This memo covers a search through 8 films with (11-20) faces that contain nitrogen for an electron affinity of 3.884 eV, with a tolerance of 0.040 eV. I run r2SCAN calculations in the unnamed code on one candidate at a time. Before these calculations, all structures had been relaxed with PBE.

From earlier calculations I already have the band gap of every candidate. They are listed here.

```json
[
  {"candidate": "Al5P3N2(11-20)", "crystal structure": "R3m", "film": "3.6 Å", "band gap (eV)": 2.3},
  {"candidate": "GaInAsN(11-20)", "crystal structure": "R3m", "film": "3.7 Å", "band gap (eV)": 1.5},
  {"candidate": "ScInN2(11-20)", "crystal structure": "R-3m", "film": "6.5 Å", "band gap (eV)": 0.2},
  {"candidate": "In5As4N(11-20)", "crystal structure": "R3m", "film": "4.2 Å", "band gap (eV)": 1.7},
  {"candidate": "In4P3N(11-20)", "crystal structure": "R3m", "film": "10.2 Å", "band gap (eV)": 0.7},
  {"candidate": "GaInN2(11-20)", "crystal structure": "R3m", "film": "6.8 Å", "band gap (eV)": 1.0},
  {"candidate": "Ga2AsN(11-20)", "crystal structure": "R3m", "film": "3.6 Å", "band gap (eV)": 2.3},
  {"candidate": "AlGaPN(11-20)", "crystal structure": "R3m", "film": "8.7 Å", "band gap (eV)": 0.4}
]
```

Earlier results for films with (11-20) faces that contain nitrogen show that those with a larger band gap mostly have a smaller electron affinity. This relation guides the choice among the candidates.

The first calculation, for In4P3N(11-20), gives an electron affinity of 4.619 eV.

Above the target, so next comes In5As4N(11-20), whose band gap is larger at 1.7 eV. It gives 3.794 eV.

Linear estimate from the last two results: a band gap of about 1.6 eV. Nearest remaining candidate: GaInAsN(11-20), with 1.5 eV. Result: 3.904 eV.

This is the crystal I was looking for, so the search ends here.